This section determines the pressure that gives Al2O3 (R-3c) a band gap of 7.28 eV, within 0.05 eV, from r2SCAN calculations in VASP 6.6.1. The geometries stem from an earlier relaxation at the PBEsol level. The available settings are limited to 0, 5, 10, 15 and 20 GPa.

Our starting point is 15 GPa, with a result of 7.74 eV. The value exceeds the target. To find the direction, we run a second calculation at 5 GPa, which gives 7.29 eV. The result meets the target of 7.28 eV within the tolerance, so the search stops after two runs.